This section locates, by PBE calculations in SIESTA, the pressure for which the volume per atom of AgCl (rock salt) equals 21.3 Å³ within 0.1 Å³. Calculations are available only at 0, 2, 4, 6 and 8 GPa.

A first run at 0 GPa returns 22.2 Å³. The value so far is too high. Since pressure lowers the volume per atom, the next run used 4 GPa, which gave 20.6 Å³. From the last two runs, a linear estimate puts the target at about 2.2 GPa. The closest available setting is 2 GPa, which gives 21.3 Å³. The target of 21.3 Å³ is thus met within the tolerance, and the search stops here.